# Setting the ionisation energy of Ge (diamond) by thickness of a hydrogen-capped film with (110) faces

Sought here is the thickness of a hydrogen-capped film with (110) faces at which Ge (diamond) attains an ionisation energy of 4.703 eV, within 0.030 eV, as calculated with BLYP in VASP. Geometries come from an earlier relaxation with PBEsol. Calculations can only be run at 4, 8, 12.1 and 16.1 Å.

With the first setting, 8 Å, the value is 4.267 eV. This is below the target, and one run does not show which way to go, so a second run is made at 16.1 Å. It gives 4.120 eV.

Wrong direction. Going to the other side, to 4 Å, gives 4.689 eV. The target of 4.703 eV is met within the tolerance, and no further runs are needed.